### Finding the share of Cd replaced by Mn at which Cd2SeS (P-4m2) reaches a target gap between filled and empty levels

For Cd2SeS (P-4m2), which share of Cd replaced by Mn brings the gap between filled and empty levels to 0.64 eV, within 0.02 eV? We calculate it with PBEsol, using Quantum ESPRESSO 7.5. Any run has to use one of 0, 6.25, 12.5 and 25 %. Settings in between are not available.

The first run, at 25 %, gives 0.31 eV. The first run used a setting at the end of the range. Its result was too low. Only settings on one side remain. The next run uses 12.5 %. It gives 0.37 eV. Right direction, too short a step. At 6.25 %, further on, we get 0.42 eV. We moved toward the target but not far enough. The next run, at 0 %, gives 0.65 eV. That is within the tolerance, so the search stops here.